Maximum atomic spin moment among films that contain chromium

The aim is to find, among 12 films that contain chromium, one with a maximum atomic spin moment of 3.36 μB within 0.09 μB. Candidates are calculated one after the other with PBEsol in Quantum ESPRESSO. For each candidate, the mean nearest-neighbour distance from earlier calculations is given in the table.

| candidate | crystal structure | film | mean nearest-neighbour distance (Å) |
|---|---|---|---|
| Cr6Co(111) | – | 11 Å, Co at the surface | 2.35 |
| YCrO3(100) | Pnma | 11.0 Å | 1.99 |
| CsCrCl3(100) | C2/m | 12.4 Å | 2.60 |
| VCrO4(110) | Cmcm | 13.8 Å | 1.74 |
| CrRu2Si(110) | Heusler | 6.2 Å | 2.48 |
| TaCrC2(10-10) | R-3m | 5.3 Å | 1.93 |
| CrSn2(0001) | P6_422 | 9.9 Å | 2.80 |
| CrFe2(001) | Fmmm | 5.9 Å | 2.39 |
| Mn2CrSe3(100) | Immm | 5.6 Å | 2.52 |
| Li2CrF6(100) | P4_2/mnm | 9.1 Å | 1.81 |
| CrPbO4(010) | Cmmm | 6.7 Å | 1.95 |
| CrPdSiSb(10-10) | – | 7 Å, Si at the surface | 2.52 |

The choice is guided by earlier results for films that contain chromium, in which a larger mean nearest-neighbour distance mostly coincides with a larger maximum atomic spin moment.

The first candidate is CrPdSiSb(10-10), with a maximum atomic spin moment of 2.93 μB. The value is too low, so we turn to CsCrCl3(100), whose mean nearest-neighbour distance is larger at 2.60 Å. Its result is 3.31 μB. This result lies within the tolerance, so this crystal is the one looked for.